The thickness of a film with (10-10) faces at which the band gap of ZnS (wurtzite) reaches 2.085 eV, within 0.010 eV, is sought. It is determined by calculations with PBEsol in GPAW. The crystal structures were relaxed beforehand with PBE. Calculations are available only at the settings 6.7, 10, 13.3 and 16.7 Å.

A first calculation is made at 16.7 Å, with the result 2.045 eV. At the outermost setting used in the first run, the value came out too low, which leaves only the settings on one side. Of these, 13.3 Å is taken next and gives 2.081 eV. The tolerance is met, and no further runs are needed. In all, two runs were made.